We look for the biaxial strain in the (010) plane that brings the minimum direct gap of NaHO (P2_1/m) to 4.665 eV, to within 0.010 eV, with HSE06@PBE calculations run in GPAW 26.7.0. Relaxation of the structures had been done earlier, with PBEsol. Runs can be done only at 0, +0.75, +1.5 and +2.25 %.

A first calculation at 0 % yields 4.858 eV. The first run used an end setting of the range and its result was too high, so only settings on one side remain. The next is +1.5 %, which gives 4.726 eV.

A straight line through the last two runs reaches the target near +2.19 %. The nearest available setting is +2.25 %, which gives 4.660 eV. The result is close enough to 4.665 eV, and the search ends here.